This section follows a search through 11 crystals that contain indium for a band gap of 2.483 eV, with a tolerance of 0.090 eV, where each candidate was calculated in turn with mBJ in VASP. The crystal structures used here had been relaxed beforehand with r2SCAN. The mean atomic mass, already known for each candidate, is listed in the following table.

```
candidate	structure	mean atomic mass (u)
YIn2N3	C2/c	60.09
GaInSe2	I222	85.62
Sr2NbInO6	Fm-3m	47.90
Sc2Al3InN6	Amm2	30.81
In3Sb2As	Imm2	110.48
GaIn5As6	P31m	91.11
InCdSbS	R3m	95.26
Al2InBN4	P3m1	29.45
AlIn2P3	P3m1	58.26
AlInS3	R-3	47.60
In3AsP2	Pmm2	80.22
```

The choice of candidates was guided by a trend seen earlier for crystals that contain indium: where the mean atomic mass is higher, the band gap is mostly smaller.

1. In3Sb2As is taken first, and its band gap comes to 0.216 eV.
2. Being too low, the result leads to YIn2N3, a candidate with a lower mean atomic mass of 60.09 u. Its calculation gives 1.859 eV.
3. A linear estimate based on the last two results suggests a mean atomic mass of about 40.95 u. The nearest remaining candidate is AlInS3, at 47.60 u, with a result of 2.512 eV.

This crystal meets the target within the tolerance and ends the search.